HfTiPb2O6 (Fm-3m): adjusting biaxial strain in the (001) plane to reach a required mean nearest-neighbour distance

In this example, runs with MACE-MPA-0 in MACE are made at different settings of biaxial strain in the (001) plane until the mean nearest-neighbour distance of HfTiPb2O6 (Fm-3m) lies within 0.0010 Å of 2.1709 Å. Only the settings -1, 0, +1 and +2 % can be computed.

The search starts at +2 %. The result there is 2.1773 Å. The value so far is too high. Since stretching a crystal usually moves its atoms apart, the next setting is +1 %, which gives 2.1733 Å.

A straight line through the last two runs reaches the target at about +0.4 %. The nearest available setting is 0 %, which gives 2.1703 Å. The result lies within the tolerance of the target value, and the search stops after three runs.